Matching a wanted formation energy within crystals of four elements

Among 11 crystals of four elements, we look for a formation energy of -1.630 eV/atom within 0.090 eV/atom, calculating one candidate after another with optB86b-vdW in VASP. The table below lists the mean atomic mass of each candidate, which is already known:

\begin{tabular}{lrr}
\hline
candidate & structure & mean atomic mass (u) \\
\hline
Ti3Co3Si2Sn & P-62m & 55.0 \\
Ba2GeSnO6 & P4/mmm & 56.2 \\
Mn3GaCo3Si & P4mm & 54.9 \\
Pb4TeSeS2 & Pm & 137.4 \\
SnBiSbSe4 & R3m & 109.3 \\
TaWMoP3 & P3m1 & 92.3 \\
CdSiAsP & I2\_12\_12\_1 & 61.6 \\
Hf2SiGeO8 & Cmm2 & 48.8 \\
AlInSbP & P3m1 & 73.6 \\
WMoP2I2 & Pmc2\_1 & 99.3 \\
Zr3TiNb2N6 & C2/m & 49.3 \\
\hline
\end{tabular}

Candidates are chosen using a trend seen in earlier results for crystals of four elements. Those with a higher mean atomic mass mostly show a higher formation energy.

The first candidate is TaWMoP3, and its formation energy comes out as -0.668 eV/atom. To bring the value down, the next candidate has a lower mean atomic mass. This is CdSiAsP at 61.6 u, giving -0.129 eV/atom. With CdSiAsP, the result moved away from the target despite its mean atomic mass. The mean atomic mass is therefore not all that counts, and we continue. Since the value is above the target, we turn to Hf2SiGeO8, with a lower mean atomic mass of 48.8 u. It returns -2.947 eV/atom. From the last two results, a linear estimate points to a mean atomic mass of roughly 54.8 u. Among those left, Mn3GaCo3Si is closest with 54.9 u. It returns -0.171 eV/atom. Linear estimate from the last two results: a mean atomic mass of about 51.7 u. The nearest remaining candidate, Zr3TiNb2N6 at 49.3 u, gives -1.671 eV/atom. This is within the tolerance, so this crystal is the one sought.